# Finding the biaxial strain in the (0001) plane at which Zn2GaIn3O8 (R-3m) reaches a target density

For Zn2GaIn3O8 (R-3m), which biaxial strain in the (0001) plane brings the density to 6.23 g/cm³, within 0.02 g/cm³? We calculate it with PET-OMat-S, using UPET. The settings we can actually compute are -2.4, -1.2, 0, +1.2 and +2.4 %, and no others.

The first calculation is at 0 %, and it gives 6.31 g/cm³. So far the result is too high. The physics helps here: stretching a crystal usually lowers its density. Following that, we run +2.4 % and obtain 6.13 g/cm³.

From the last two runs, a straight line gives about +1.1 %. Closest available is +1.2 %, which gives 6.22 g/cm³. That is inside the tolerance. No further runs are needed.